Finding the share of Si replaced by Ge at which PtSi2 (fluorite) reaches a target density

At what share of Si replaced by Ge is the density of PtSi2 (fluorite) 9.3 g/cm³, to within 0.1 g/cm³? We find out with SevenNet-l3i5 calculations in SevenNet. Runs are possible only at 0, 37.5, 62.5, 75 and 100 %.

The first run, at 62.5 %, gives 9.8 g/cm³.

The value lies above the target, and a single point gives no direction. We therefore try 100 % and get 10.3 g/cm³.

A straight line through the last two runs reaches the target near 25 %. The nearest available setting is 37.5 %, which gives 9.4 g/cm³.

The result is close enough to the target of 9.3 g/cm³. The search stops here.